### Finding the thickness of a film with (11-20) faces that gives GaAlN2 (P3m1) a chosen electron affinity

This section asks what thickness of a film with (11-20) faces brings the electron affinity of GaAlN2 (P3m1) to 4.04 eV. A tolerance of 0.01 eV applies, and the calculations use LDA in VASP. The crystal structures were relaxed beforehand with PBE. Calculations are available only at 4.8, 6.3, 7.9 and 9.5 Å.

A first run at 4.8 Å gives 4.30 eV. The opening run, at an outermost setting, returned a value above the target. All remaining candidates lie on one side of it. The search continues with 7.9 Å, which gives 4.01 eV. With the target between the values at 4.8 Å and 7.9 Å, the search moves to 6.3 Å. This run gives 4.04 eV. With this value the target is reached within the tolerance. The search is complete.